The question was at which biaxial strain in the (0001) plane the mean nearest-neighbour distance of Ni4Si3Ge (R3) would come to 2.377 Å, with a tolerance of 0.001 Å. Calculations with PBE in the unnamed code were used to answer it. Runs could be carried out only at -1, -0.5, 0, +0.5 and +1 %.

The first run, at 0 %, gave 2.384 Å.

Because stretching a crystal usually moves its atoms apart, a value that was too high pointed towards −1 %. The run at −1 % gave 2.377 Å. At −1 %, the value of 2.377 Å met the target of 2.377 Å. In total, two runs were needed.